A search among crystals that contain barium for a chosen formation energy

My question here is which of 14 crystals that contain barium reaches a formation energy of -3.160 eV/atom, with a tolerance of 0.080 eV/atom. I answered it by calculating candidates one after another with LDA in VASP 6.6.1. Earlier calculations provide the volume per atom of every candidate, and I collect them here.

| candidate | volume per atom (Å³) |
|---|---|
| Ba6Na2BiSbO12 (R-3) | 16.37 |
| Ba2TiTaO6 (Fm-3m) | 12.77 |
| BaSrZrTiO6 (Pmm2) | 13.11 |
| BaBiClO2 (Cmcm) | 20.73 |
| Ba4Zr3PbO12 (Im-3m) | 14.60 |
| BaSrHfSnO6 (P4/mmm) | 13.53 |
| Ba2Si2SnO8 (P4bm) | 14.56 |
| BaZrAl2O6 (R32) | 10.56 |
| BaZr2SnO6 (Pmm2) | 14.24 |
| CsBa2PI2 (P-6m2) | 40.49 |
| BaCaSn2O6 (Pm) | 13.36 |
| Ba2LaTaO6 (C2/m) | 15.49 |
| Ba6GeSnO2 (Fm-3m) | 29.59 |
| Ba3Fe2O6 (I4/mmm) | 14.63 |

Earlier results for crystals that contain barium show that those with a larger volume per atom mostly have a higher formation energy. I use this to guide the choice of the next candidate.

For BaSrZrTiO6, the first candidate, I obtain -3.611 eV/atom.

Too low. The next choice is therefore Ba6Na2BiSbO12, with a larger volume per atom of 16.37 Å³. Its result is -2.525 eV/atom.

A straight line through the last two results puts the target at a volume per atom of about 14.46 Å³. Of the remaining candidates, Ba2Si2SnO8 comes nearest, at 14.56 Å³, and it gives -2.977 eV/atom.

A linear estimate from the last two results places the target near a volume per atom of 13.83 Å³. The closest remaining candidate is BaSrHfSnO6 (13.53 Å³), which gives -3.214 eV/atom.

That matches the target of -3.160 eV/atom, and the search among the crystals is complete.